Which of 13 crystals that contain phosphorus has a density of 1.4 g/cm³, within 0.1 g/cm³? The density is calculated for one candidate at a time with MS2 in GPAW.

The mean atomic mass of each candidate is known in advance and given below.

```
candidate	structure	mean atomic mass (u)
In3As2P	P3m1	87.5
AlIn2AsP2	P3m1	65.6
NaBeP	P6_3/mmc	21.0
InP	zinc blende	72.9
Al2Ga3InP3N3	P31m	42.7
B2PN	R3m	16.7
Al3As2P	I-4m2	43.6
GaIn2AsP2	Imm2	72.7
KSnP	P6_3mc	62.9
GaIn2BP4	P-4m2	54.3
GaInP2	P-4m2	61.6
Al2AsP	P3m1	40.0
Li3P	P6_3/mmc	12.9
```

Among crystals that contain phosphorus, a higher mean atomic mass has mostly gone with a higher density in earlier results, and the search uses this.

We begin with AlIn2AsP2. Its density comes out as 4.4 g/cm³. The value is too high. Moving to a lower mean atomic mass, we take Li3P, whose mean atomic mass is 12.9 u, and obtain 1.5 g/cm³. This crystal is the one that was looked for, so the search ends after two runs.